Search over biaxial strain in the (100) plane for a target volume per atom in Hf2SiSnO8 (I-4m2)

Using PBE in VASP 6.6.1, the biaxial strain in the (100) plane is varied until the volume per atom of Hf2SiSnO8 (I-4m2) lies within 0.03 Å³ of 12.01 Å³. Runs are possible at -2, -1, 0, +1 and +2 % only, so the answer has to be one of these settings.

With the setting at 0 %, the first result is 12.17 Å³.

With the value too high, the choice of the next setting follows from the fact that stretching a crystal usually gives it more volume. It is -1 %, with a result of 12.02 Å³. That result lies close enough to 12.01 Å³, so no further run is needed.